Screening crystals of space group P4/mmm by Debye temperature

Among 16 crystals of space group P4/mmm, you look for a Debye temperature of 174.51 K, with a tolerance of 10.00 K. The calculations run one by one in MACE with MACE-MPA-0. You start from the known mean atomic masses of the candidates, listed below.

```
candidate  mean atomic mass (u)
BaSrTa2O6                  68.3
KLaZr2O6                   45.6
GaCo4Ru3                   76.1
KHf2BiO6                   70.1
Pb2TeS                    143.5
Ta2Al5Ru                   74.7
TiCo2Ir                    89.5
MnCoPd6                    94.0
Y2BiSb                    127.1
Hf3NbO8                    63.0
WSnO4                      61.1
SmTiSO2                    52.5
KTa2AgO6                   60.5
SrCaCu2O4                  39.8
TiTaNb2C4                  57.8
Ta3AlRu2                  128.7
```

We pick candidates with a simple rule that holds for crystals of space group P4/mmm: a higher mean atomic mass usually comes with a lower Debye temperature. For SmTiSO2, the first candidate, you obtain 403.91 K. That is too high, so the next candidate has a higher mean atomic mass: MnCoPd6, with 94.0 u. It gives 328.39 K. The result lies above the target. You move to a higher mean atomic mass and pick Ta3AlRu2 (128.7 u), which yields 319.42 K. The value is too high. Next is Pb2TeS, whose mean atomic mass of 143.5 u is higher, and the result is 175.03 K. The value is close enough to 174.51 K, so this crystal is the answer.